The question was which of 10 crystals that contain oxygen has a band gap of 3.96 eV, within 0.20 eV. I calculated the band gap one candidate at a time with LDA in GPAW. Relaxation of the structures was done earlier, with PBE.

The table gives the mean atomic mass, known beforehand, for each candidate.

```
candidate          mean atomic mass (u)
GePbO4 (Cmmm)                     57.30
V2NiSnO8 (C2/m)                   33.94
SrSn2PbO6 (I-42m)                 62.82
TiSiO4 (P2)                       23.32
ScAl2GaO6 (R3)                    26.46
Y4Zr3HfO14 (R-3m)                 46.90
AlI3O9 (P6_3)                     42.44
WO2 (rutile)                      71.95
NaH6SeO6F (R3)                    14.87
SiO2 (I4_1/amd)                   20.03
```

To choose, I relied on what earlier results show for crystals that contain oxygen: where the mean atomic mass is higher, the band gap is mostly smaller.

First up was V2NiSnO8, with a result of 0.98 eV.

That is too low, so the next candidate needed a lower mean atomic mass: SiO2, with 20.03 u. It gave 5.76 eV.

A straight line through the last two results puts the target at a mean atomic mass of about 25.27 u. Of the candidates left, ScAl2GaO6 comes nearest (26.46 u), and it gave 4.09 eV.

That matches the target of 3.96 eV, so the search among the crystals ended here after three runs.